Matching a required formation energy within crystals that contain zirconium

This memo covers a search through 14 crystals that contain zirconium for a formation energy of -3.30 eV/atom, with a tolerance of 0.10 eV/atom. I run PBEsol calculations in GPAW 26.7.0 on one candidate at a time. I collected the volume per atom of the candidates from earlier calculations in the following table.

| candidate | structure | volume per atom (Å³) |
|---|---|---|
| ZrHfO4 | P2_1/m | 10.967 |
| Sr2ZrPbO6 | Fm-3m | 14.462 |
| La4Zr2HfO12 | R-3 | 13.461 |
| Zr2SiGe | Pmn2_1 | 17.786 |
| ZrPbN2 | R-3m | 14.418 |
| ZrTiO4 | Cmmm | 11.499 |
| ZrTaV2Si4 | Pmmm | 14.683 |
| ZrTiSn2O6 | P4/mmm | 12.994 |
| ZrTi2 | I4/mmm | 18.422 |
| ZrHfRe4 | P6_3mc | 16.957 |
| Zr3HfSe8 | I-42m | 23.298 |
| Zr3Al2MoN2 | P3m1 | 15.205 |
| Ba2ZrTiO6 | P4mm | 13.728 |
| ZrMo7Si8 | Pmmm | 14.495 |

My choice follows a trend from earlier results for crystals that contain zirconium: a larger volume per atom mostly means a higher formation energy. First run: ZrPbN2, giving -0.71 eV/atom. The value lies above the target, which points to a smaller volume per atom. The next candidate is ZrHfO4, with 10.967 Å³, and it yields -3.52 eV/atom. The straight line through the last two results meets the target near a volume per atom of 11.237 Å³, so I ran ZrTiO4, whose volume per atom of 11.499 Å³ is the closest left. It gives -3.25 eV/atom. This crystal meets the criterion, so I stopped after three runs.